### On the share of Hf replaced by Zr required for a given band gap of HfO2 (P4_2/nmc)

At what share of Hf replaced by Zr does the band gap of HfO2 (P4_2/nmc) reach 4.599 eV, to within 0.030 eV? This question is addressed here by calculations with PBEsol in VASP 6.6.1. The set of settings at which calculations were possible is limited to 0, 25, 50, 75 and 100 %.

The starting point is 25 %, for which the calculation returns 4.393 eV. This falls below the target. A second calculation, at 0 %, is needed to determine the direction of change, and it gives 4.585 eV. The result is therefore within the tolerance, and the search concludes.